## Finding a crystal with a given minimum direct gap among crystals that contain lead

HSE06 calculations in VASP, done one candidate at a time, are used to find which of 13 crystals that contain lead has a minimum direct gap within 0.1 eV of 3.4 eV. The structures were not relaxed with the method used for these calculations. They come from an earlier relaxation with rev-vdW-DF2.

The table gives the known mean atomic mass of every candidate.

| candidate | mean atomic mass (u) |
|---|---|
| ZrSn2Pb3O9 (P4mm) | 73 |
| PbSe (Cmcm) | 143 |
| GePbO2 (P4/nmm) | 78 |
| SnPbTeS (R3m) | 121 |
| Pb4Se3S (Pmm2) | 137 |
| PbSb2Te4 (R-3m) | 137 |
| SnPbO3 (P4mm) | 75 |
| NbInPb2O6 (Pmm2) | 72 |
| PbTe (rock salt) | 167 |
| Pb2SbAsTe5 (P3m1) | 139 |
| ZrTi2Pb3O9 (P4mm) | 64 |
| ZnPbSe2 (P-6m2) | 108 |
| SnPbTeS (Amm2) | 121 |

For crystals that contain lead, earlier results suggest that the minimum direct gap is mostly smaller where the mean atomic mass is higher. We use this as a guide. The search begins with SnPbTeS (Amm2), for which the minimum direct gap is 1.1 eV. The result lies below the target, so we pick ZrTi2Pb3O9, whose mean atomic mass of 64 u is lower. Its result is 3.4 eV. This crystal therefore meets the target of 3.4 eV, and the search is complete.